This search looked for the strain along [111] under uniaxial stress that brought the uniaxial stress of TiN (rock salt) to −2.914 GPa, within 0.500 GPa, using GFN1-xTB calculations in tblite. The calculations could be set up only at the following settings: -2, -1, +1 and +2 %.

A first run was made at −2 %, giving −5.513 GPa. The value so far was too low. Since more stretching needs more tensile stress, the next run used −1 %, which gave −2.683 GPa. This met the target within the tolerance. In all, two runs were made. Interpolated between the runs, the setting for exactly −2.914 GPa was about −1.08 %.